**Finding the biaxial strain in its plane at which VWS4 (single layer) reaches a given mean nearest-neighbour distance**

The task is to find the biaxial strain in its plane at which VWS4 (single layer) has a mean nearest-neighbour distance of 2.3428 Å, within 0.0020 Å. For this, calculations are made with PBEsol in GPAW. For this question, the settings at which runs can be carried out are -3, -1.5, 0, +1.5 and +3 %, and no others.

First, the calculation is run at 0 %, giving 2.3539 Å.

A value that is too high has been obtained. As stretching a crystal usually moves its atoms apart, the next run is made at -1.5 %. This run yields 2.3439 Å. This is within the tolerance, so the search is complete.